This part of the data set asks which of 11 crystals that contain silicon has a minimum optical phonon frequency of 205.47 cm⁻¹, within 6.00 cm⁻¹. The minimum optical phonon frequency is calculated for one candidate at a time with RPBE in VASP.

Earlier calculations give the volume per atom for every candidate, as shown in the following table.

\begin{tabular}{lrr}
\hline
candidate & structure & volume per atom (Å³) \\
\hline
TiSi & Cmmm & 14.90 \\
HfSi & Cmmm & 18.05 \\
GaAuSi & half-Heusler & 19.41 \\
Pt2Si & I4/mmm & 16.03 \\
SiGe3 & P-3m1 & 23.61 \\
GaAgSi & half-Heusler & 19.64 \\
MgSiSbN & P3m1 & 20.69 \\
SiC3 & P-4m2 & 8.20 \\
SiGe7 & Pmm2 & 24.24 \\
SiGeSn2 & P3m1 & 29.85 \\
MgSiN2 & P3m1 & 11.31 \\
\hline
\end{tabular}

Within crystals that contain silicon, previous results show an opposite trend between the two properties: as the volume per atom increases, the minimum optical phonon frequency mostly decreases. The next candidate is chosen with this in mind.

The search starts with TiSi, whose minimum optical phonon frequency turns out to be 125.30 cm⁻¹.

Too low, so the next choice is MgSiN2, whose volume per atom is smaller (11.31 Å³). The result is 208.40 cm⁻¹.

This crystal meets the target of 205.47 cm⁻¹, which ends the search.